For LaB6 (Pm-3m), a mean nearest-neighbour distance of 1.8295 Å is targeted, with a tolerance of 0.0010 Å. The pressure is varied, and each setting is calculated with r2SCAN in VASP 6.6.1. The available runs cover the settings 0, 2, 4, 6 and 8 GPa. No other setting can be run.

The first run, at 0 GPa, gives 1.8590 Å. The value obtained so far was too high. It is known that pressure usually brings the atoms closer together. The next run therefore used 2 GPa, on the side this points to. It gave 1.8511 Å. A linear estimate puts the target at roughly 7.5 GPa. The nearest setting, 8 GPa, gives 1.8296 Å. The target was 1.8295 Å, and this result lies within the tolerance. The search therefore ends.